## Adjusting the biaxial strain in the (001) plane to reach a required minimum direct gap of AlN (zinc blende)

A minimum direct gap of 5.36 eV, within 0.02 eV, is targeted for AlN (zinc blende) by varying the biaxial strain in the (001) plane. All runs were made in ABINIT 10.8.3 with G0W0@PBE. The structures used were not relaxed with the present method but had been relaxed earlier with PBEsol. Calculations can be carried out at -1.6, -0.8, 0, +0.8 and +1.6 % only.

The first run, at 0 %, gives 5.58 eV. Because the value lies above the target and the direction is unknown after one run, a run at -0.8 % followed. It gives 5.62 eV. Since the last step went the wrong way, +1.6 % was used next and gives 5.35 eV. That lies within the tolerance, and no further runs were needed. If the runs are interpolated, exactly 5.36 eV corresponds to about +1.530 %.